Screening longitudinal speeds of sound of crystals of space group R3m

Goal: find, among 11 crystals of space group R3m, a crystal whose longitudinal speed of sound is 5.07 km/s within 0.09 km/s. Calculations use PET-OMat-S in UPET, one candidate at a time. Candidates and their known mean atomic mass:

```
candidate   mean atomic mass (u)
Zn5SeS4                     53.4
Ag4Bi4Se7S                 115.8
Mn2CoCuSb2                  79.3
TiTaC                       80.3
InBSbN                      65.3
Al2CoCu2                    48.0
Cd4Te2SeS                  102.0
Lu3AsSe3                   119.5
VGaC2                       36.2
In7As3P4                    82.3
Ta2Co9W                     89.7
```

Previous data on crystals of space group R3m link a higher mean atomic mass to a lower longitudinal speed of sound in most cases, and that steers which candidate comes next.

Starting with Lu3AsSe3, the result is 3.23 km/s. The result lies below the target, so the search moves to a lower mean atomic mass. Mn2CoCuSb2, at 79.3 u, gives 4.55 km/s. The two most recent results, joined by a straight line, point to a mean atomic mass of roughly 63.5 u. InBSbN, with 65.3 u, is the nearest remaining candidate, and its calculation gave 4.80 km/s. The linear estimate from the last two results is a mean atomic mass of about 50.2 u. Of the crystals left, Al2CoCu2, at 48.0 u, is nearest, and it gives 5.51 km/s. A linear estimate from the last two results places the target near a mean atomic mass of 58.7 u. The closest remaining candidate is Zn5SeS4 (53.4 u), which gives 5.08 km/s. Close enough to 5.07 km/s. This crystal is the one, found after five runs.